Which of 16 crystals of space group C2/m that contain oxygen has a density of 8.325 g/cm³ within 0.200 g/cm³ is determined by WC calculations in SIESTA, one candidate at a time.

Known values of the mean atomic mass for the candidates:

<table>
<tr><th>candidate</th><th>mean atomic mass (u)</th></tr>
<tr><td>Hf3VO8</td><td>59.5</td></tr>
<tr><td>Li3AlGa2O6</td><td>23.6</td></tr>
<tr><td>MgSiO3</td><td>20.1</td></tr>
<tr><td>Ga2InCu3O6</td><td>45.1</td></tr>
<tr><td>GaIn2Cu3O6</td><td>48.8</td></tr>
<tr><td>Mn3Zn2O8</td><td>32.6</td></tr>
<tr><td>In2O3</td><td>55.5</td></tr>
<tr><td>Mn3Hg2O8</td><td>53.4</td></tr>
<tr><td>Ba2LaSbO6</td><td>63.1</td></tr>
<tr><td>NaLiSc2O4</td><td>23.0</td></tr>
<tr><td>Mn3Cd2O8</td><td>39.8</td></tr>
<tr><td>TaAlO4</td><td>45.3</td></tr>
<tr><td>Ba2YTaO6</td><td>64.1</td></tr>
<tr><td>SnPb2O6</td><td>69.9</td></tr>
<tr><td>Ba4HfSnO8</td><td>69.6</td></tr>
<tr><td>Sc2O3</td><td>27.6</td></tr>
</table>

In crystals of space group C2/m that contain oxygen, earlier results link a higher mean atomic mass mostly to a higher density. This trend guides which candidate comes next.

We start with Mn3Hg2O8, which gives 7.747 g/cm³. This is too low, so a crystal with a higher mean atomic mass is next: Hf3VO8, at 59.5 u. It gives 8.429 g/cm³. The result meets the target of 8.325 g/cm³ within tolerance, and the search ends with this crystal after two runs.